### A screen of crystals that contain fluorine for a chosen formation energy

The task is to find, among 10 crystals that contain fluorine, a crystal with a formation energy of −3.4769 eV/atom within 0.0900 eV/atom. We calculate one candidate after another with r2SCAN, using VASP 6.6.1.

Each candidate comes with a known mean atomic mass, listed in the table below.

| candidate | structure | mean atomic mass (u) |
|---|---|---|
| KSrGeO3F | P-6m2 | 38.0 |
| Cs3BiAs2F18 | P-3 | 45.8 |
| K4Mg3NiF12 | Im-3m | 25.8 |
| CsHF2 | I4/mcm | 43.0 |
| MgGa2N2F2 | F-43m | 32.8 |
| Li2TiF6 | P4_2/mnm | 19.5 |
| Bi2Cl5F | I4/mmm | 76.8 |
| CsRb2KZr2F12 | P3m1 | 41.9 |
| LiF | wurtzite | 13.0 |
| SrMnSbF | P4/nmm | 70.8 |

Earlier results for crystals that contain fluorine show that those with a higher mean atomic mass mostly have a higher formation energy. I use this to guide the choice.

The search opens with K4Mg3NiF12, which gives −3.3686 eV/atom. This is above the target, so we pick a crystal with a lower mean atomic mass next: Li2TiF6, with a mean atomic mass of 19.5 u. It gives −3.5355 eV/atom. This matches −3.4769 eV/atom within the tolerance, so the search ends here after two runs.